## Search among crystals that contain sulfur for a wanted minimum direct gap

Calculations with LDA in Quantum ESPRESSO 7.5 were run one candidate at a time to find which of 10 crystals that contain sulfur had a minimum direct gap of 1.16 eV, within 0.04 eV. Before these calculations, the structures were relaxed with PBE. The mean atomic mass of each candidate was already known and is listed below.

| candidate | structure | mean atomic mass (u) |
|---|---|---|
| Cd5Te2S3 | I-4m2 | 91.34 |
| LiLaSO | P4/nmm | 48.48 |
| HgPb4S5 | I-4m2 | 118.97 |
| Ge6Te3Se2S | C2 | 84.05 |
| ZnBeTeS | R3m | 58.51 |
| Pb2SeS | R-3m | 131.36 |
| Cd2SeS | R3m | 83.96 |
| Ge5Te3SeS | Cm | 85.70 |
| InSbTeS2 | Imm2 | 85.66 |
| Sn4SeS7 | R3m | 64.85 |

The choice of the next candidate followed earlier results for crystals that contain sulfur, in which a higher mean atomic mass was mostly accompanied by a smaller minimum direct gap.

1. The search began with LiLaSO. Its minimum direct gap was calculated as 3.00 eV.
2. With the result too high, we chose Cd5Te2S3, whose mean atomic mass of 91.34 u was higher. Its calculation gave 0.17 eV.
3. The last two results, joined by a straight line, suggested a mean atomic mass of about 76.35 u. The next run was therefore for Cd2SeS, at 83.96 u, and gave 0.34 eV.
4. The value fell short of the target, so the search turned to a crystal with a lower mean atomic mass, ZnBeTeS at 58.51 u. The result was 0.81 eV.

The search ended without a match. From the results so far and the rule that guided the search, the wanted crystal was expected to have a mean atomic mass between 48.48 u and 58.51 u, but none of the untried candidates fell in that range. The closest result was that of ZnBeTeS, at 0.81 eV.